Which of 10 crystals of 6 elements has a formation energy of −1.3756 eV/atom, within 0.0500 eV/atom? The formation energy is calculated for one candidate at a time with PBEsol in VASP 6.6.1. The table below lists the volume per atom for each candidate, taken from earlier calculations.

```
candidate         structure  volume per atom (Å³)
SnPbBiSbCl2O4          Amm2                18.424
Li4H8IBr2ClO4            Pm                12.539
Cu4Hg2GePbSe2S6          Cm                21.365
BaCdC2S2N2Cl2            Pm                22.225
Al2InBSb2AsP           Pmm2                23.662
AlGa2InSb2AsP            Cm                26.229
ZrTiFe2Pb2Bi2O12         C2                13.598
ZnCu2SnTeSe2S            P1                23.043
Mg5Cd2Hg3TeSeS8          Pm                25.065
BaSnC2S2N2Cl2            Pm                21.314
```

Among crystals of 6 elements, a larger volume per atom has mostly gone with a higher formation energy in earlier results, and the choice is guided by this.

The first candidate is Mg5Cd2Hg3TeSeS8, with a formation energy of −0.8048 eV/atom.

With the result above the target, BaSnC2S2N2Cl2 follows, having a volume per atom of 21.314 Å³, which is smaller. Its result is −0.6572 eV/atom.

With BaSnC2S2N2Cl2, the search moves away from the target despite the rule of thumb, indicating that more than the volume per atom matters. With the result above the target, ZrTiFe2Pb2Bi2O12 follows, having a volume per atom of 13.598 Å³, which is smaller. Its result is −1.8440 eV/atom.

With the result below the target, SnPbBiSbCl2O4 follows, having a volume per atom of 18.424 Å³, which is larger. Its result is −1.3568 eV/atom.

With the target of −1.3756 eV/atom met within the tolerance, the search ends here, after four runs, with this crystal.